Thickness of a hydrogen-capped film with (100) faces required for a given ionisation energy of SiSn (Pmma)

Calculations with LDA in GPAW determine which thickness of a hydrogen-capped film with (100) faces brings the ionisation energy of SiSn (Pmma) to 4.549 eV, within 0.020 eV. The structures used here come from a prior relaxation with PBE. Only the settings 4.2, 6.3, 8.4 and 10.5 Å are accessible to the calculations.

At 6.3 Å, the first calculation yields 4.695 eV. Too high. A second run at 4.2 Å is needed to see which way the value moves. It gives 4.985 eV. The value moved away from the target, so the setting is changed the other way, to 8.4 Å. Result: 4.558 eV. That lies within the tolerance, so no further run is needed. Total: three runs.

All runs are collected in the following table in chronological order.

| thickness (Å) | ionisation energy (eV) |
|---|---|
| 6.3 | 4.695 |
| 4.2 | 4.985 |
| 8.4 | 4.558 |